Find, among 10 crystals that contain silicon, one with a band gap of 3.13 eV within 0.20 eV. Each candidate is calculated in turn with HSE06 in VASP 6.6.1. A separate method, PBEsol, was used to relax the structures first. For each candidate, the mean atomic mass is given:

```
candidate	structure	mean atomic mass (u)
TiSi2C3	I-4m2	23.34
ZrBeSi	P6_3/mmc	42.77
SiPbAs2	P3m1	96.28
ZrSiO4	P2	30.55
ZnAl6SiN8	Pm	22.96
Cs2SiSe3	C2/m	88.47
CoSi	P2_13	43.51
Si2GeSnO8	C2	31.29
SiGe2SnO8	P3m1	35.00
ZnCu2SiS4	I-4	43.60
```

Earlier results for crystals that contain silicon show that a higher mean atomic mass mostly goes with a smaller band gap. This guides the choice.

1. We start with ZrSiO4: 6.30 eV.
2. Since the value is too high, ZnCu2SiS4 follows, its mean atomic mass being higher at 43.60 u. It yields 3.03 eV.

The search ends here: this crystal is the one sought, after two runs.